## Screening crystals that contain bromine by band gap

The band gap should be 1.37 eV, within 0.20 eV. Candidates: 14 crystals that contain bromine, calculated in turn with PBE in GPAW 26.7.0. From earlier calculations, the mean nearest-neighbour distance of each candidate is known:

```
candidate,structure,mean nearest-neighbour distance (Å)
RbBr,CsCl type,3.6355
Ba2MgBr6,P-3m1,3.0344
Rb2SnPbBr6,P4/mmm,3.1910
InCdS2Br,C2/m,2.6524
Na2YAuBr6,Fm-3m,3.0196
CsRb2KI2Br2,I-4m2,3.5596
Cd2BiBr,P-6m2,3.0944
Cs2BrCl,C2/m,3.5824
Cu3AgBr4,P-43m,2.5265
Sr2CuCBr,P4/mmm,2.5485
Cs4NbGaBr12,R-3m,2.8077
BaBrCl,P4/nmm,3.1840
Rb2SrCaBr6,P2_1/c,3.0647
Cs2GaTlBr3F3,R3m,2.6724
```

The choice of candidates follows a trend seen earlier for crystals that contain bromine. Those with a larger mean nearest-neighbour distance mostly have a larger band gap.

Cu3AgBr4 is calculated first and gives 0.39 eV. The result is too low. Moving to a larger mean nearest-neighbour distance, Cs2GaTlBr3F3 at 2.6724 Å gives 1.46 eV. Cs2GaTlBr3F3 is within tolerance (1.46 eV). Total: two runs.